In this example we have 11 crystals of space group Pm-3m and want to find one whose elastic constant C12 is 73 GPa, within 6 GPa. The elastic constant C12 is calculated for one candidate at a time, using SevenNet-0 in SevenNet 0.13.0. We can draw on earlier calculations here, since they give the volume per atom of every candidate. The table that follows summarizes them.

| candidate | volume per atom (Å³) |
|---|---|
| V4N | 11.7 |
| Zr3InN4 | 12.4 |
| Lu3InS4 | 20.5 |
| Ca3GeN | 22.6 |
| Mn4N | 10.5 |
| Ta4N | 16.1 |
| Nb4N | 16.3 |
| Ca3InO | 23.1 |
| Cr3GaP | 15.1 |
| Fe3PdN | 11.5 |
| Lu3ZrS4 | 19.0 |

To choose among the candidates, we rely on earlier results for crystals of space group Pm-3m. In those, a larger volume per atom has mostly been accompanied by a lower elastic constant C12.

For V4N, the first candidate, the result is 267 GPa.

This is too high, so we next try a crystal with a larger volume per atom: Ca3GeN, whose volume per atom is 22.6 Å³. It gives 28 GPa.

From a linear estimate based on the last two results, the target lies at a volume per atom of about 20.5 Å³. Among those left, Lu3InS4 is nearest (20.5 Å³) and gives 36 GPa.

This is too low, so we next try a crystal with a smaller volume per atom: Lu3ZrS4, whose volume per atom is 19.0 Å³. It gives 72 GPa.

So this is the crystal we were looking for, with a result close enough to 73 GPa. The search took four runs.